# Setting thickness of a film with (10-10) faces so that AcN (wurtzite) has the wanted band gap

r2SCAN calculations in the unnamed code are used to find the thickness of a film with (10-10) faces at which AcN (wurtzite) has a band gap of 0.211 eV, to within 0.010 eV. Calculations can be done at 3.7, 7.3, 11 and 14.7 Å only.

Starting at 7.3 Å, the result is 0.401 eV. Above target. To find the direction, a second run at 14.7 Å: 0.212 eV. That is near enough to 0.211 eV, so the search ends after two runs.